My question here is simple: what biaxial strain in the (0001) plane brings the density of TiS (NiAs type) to 4.613 g/cm³, give or take 0.006 g/cm³? To find out, I ran PET-OMAD-S calculations in UPET 0.3.1. Only the following settings could be computed: 0, +0.75, +1.5 and +2.25 %.

I began with 0 %, which gives 4.656 g/cm³. So far the value was too high. It is well established that stretching a crystal usually lowers its density, so the next setting to try was +0.75 %, and it gave 4.613 g/cm³. Since this is within the tolerance, there was no need for another run.